Here we search 10 crystals that contain selenium for a density of 6.60 g/cm³, allowing 0.10 g/cm³. The calculations use PBE in Quantum ESPRESSO and treat one candidate at a time. Below, the candidates are listed with their mean atomic mass, which we know beforehand.

| candidate | structure | mean atomic mass (u) |
|---|---|---|
| Sn6Te3Se2S | C2/m | 107 |
| AlCuSeO | R3m | 46 |
| ZnHgTeSe | R3m | 118 |
| Cu2AuAsSe2S2 | Cmm2 | 78 |
| Ca3SnSe | Pm-3m | 64 |
| MgSe | wurtzite | 52 |
| Cu2ZnSnSe4 | I-42m | 78 |
| TlSe | CsCl type | 142 |
| Nb2ZnSe6 | P4_2/mnm | 81 |
| TiSe2O6 | P2_1/c | 34 |

To choose among the candidates, we use a trend seen in earlier results for crystals that contain selenium: those with a higher mean atomic mass mostly show a higher density. We start the search with Sn6Te3Se2S and obtain 6.00 g/cm³. The result is below the target. We therefore choose a candidate with a higher mean atomic mass, namely ZnHgTeSe at 118 u, and obtain 6.54 g/cm³. Since this falls within the tolerance, this crystal is the answer, found after two runs.